Here is how I found the share of Al replaced by Ga at which Al2AsP (Pmn2_1) has a volume per atom of 21.553 Å³, to within 0.010 Å³. All runs were done with PBEsol in the unnamed code. The settings open to us are 0, 25, 50, 75 and 100 %, and no other values can be run.

My starting point was 0 %, and the result there was 21.606 Å³. Because the run at the end of the range already gave too high a value, the remaining candidates all lay on one side of it. Of those, 25 % was next, and it gave 21.555 Å³. Since this lies within the tolerance, the search was complete after two runs.